Among 11 crystals that contain tantalum, we looked for a crystal whose density came to 11.683 g/cm³, to within 0.200 g/cm³, running PBE in CP2K for one candidate at a time. We already had the mean atomic mass for each candidate, as the table below shows.

| candidate | structure | mean atomic mass (u) |
|---|---|---|
| HfTaC2 | P6_3mc | 95.9 |
| Ba2TaBiO6 | Fm-3m | 76.1 |
| TaWMoAsP2 | Cm | 99.6 |
| TaN | zinc blende | 97.5 |
| TaNbBi2O8 | Pm | 68.3 |
| TaNb3Sb2As2 | Pmm2 | 106.6 |
| Sr2TaBiO6 | I4/m | 66.1 |
| TaGe | rock salt | 126.8 |
| LaTaSi2O8 | I-4m2 | 42.0 |
| Li2TiTa | Pmm2 | 60.7 |
| TaMoSi3Ge | Amm2 | 72.3 |

Earlier work on crystals that contain tantalum had shown that a higher mean atomic mass mostly meant a higher density, so we chose accordingly.

Our first calculation was for HfTaC2 and gave a density of 10.977 g/cm³.

With the result below the target, we chose TaNb3Sb2As2, which had a higher mean atomic mass at 106.6 u, and got 8.900 g/cm³.

Against the rule, TaNb3Sb2As2 ended up further from the target, a reminder that mean atomic mass was not everything. We carried on. Since the result was below the target, we moved to a higher mean atomic mass and took TaGe (126.8 u), which gave 11.588 g/cm³.

So this crystal was the one, and the search ended.